Finding the biaxial strain in the (100) plane that gives ZnHgTeSe (Pmm2) a target volume per atom

The task is to find the biaxial strain in the (100) plane at which ZnHgTeSe (Pmm2) has a volume per atom of 30.383 Å³, within 0.040 Å³. Calculations with PBE in CP2K provide the answer. You can run the calculation only at -1, -0.5, 0, +0.5 and +1 %.

The search begins at 0 %, which gives 30.225 Å³.

So far the result is too low. We know that stretching a crystal usually gives it more volume. This tells us which side to search, and the next run uses +0.5 %, which gives 30.407 Å³. This lies within the tolerance, so the search stops.